**Share of P replaced by Sb as a route to a target lattice parameter a in BP (zinc blende)**

At which share of P replaced by Sb does the lattice parameter a of BP (zinc blende) reach 5.1441 Å, within 0.0400 Å? Calculations with PET-MAD-S 1.6 in UPET answer this. Runs could be performed at 0, 25, 50, 75 and 100 % and at no other settings.

The search begins at 25 %, which gives 4.7131 Å. With the result too low and no direction yet known, a second run is made at 75 %, giving 5.0606 Å. Although the last step moved in the right direction, it fell short, and a run further on at 100 % gives 5.2468 Å. For the neighbouring settings 75 % and 100 %, the results fall on either side of 5.1441 Å and both lie outside the tolerance. 75 % is the closer, with 5.0606 Å. A straight line between the two results meets the target at about 86 %.